Search over 8 crystals of space group R-3m that contain nitrogen for a band gap of 1.47 eV, to within 0.20 eV. Calculations: G0W0@PBE in VASP, one crystal at a time. These calculations use geometries relaxed earlier with r2SCAN.

Before starting, the mean atomic mass of each crystal is available, as follows.

| candidate | mean atomic mass (u) |
|---|---|
| MgCN2 | 16 |
| ScAlN2 | 25 |
| RbNbN2 | 52 |
| SnCN2 | 40 |
| NaN3 | 16 |
| NaNbN2 | 36 |
| CaCN2 | 20 |
| NaTaN2 | 58 |

Guide for the search: among crystals of space group R-3m that contain nitrogen, the mean atomic mass and the band gap have mostly moved in opposite directions in earlier results, a higher mean atomic mass going with a smaller band gap.

First candidate: CaCN2, band gap 5.46 eV. That is above the target. Moved to a higher mean atomic mass with SnCN2, at 40 u. Result: 0.89 eV. Linear estimate from the last two results: target near a mean atomic mass of 37 u. Closest remaining candidate is NaNbN2 (36 u). Result: 1.62 eV. This crystal meets the target of 1.47 eV. Search ended after three runs.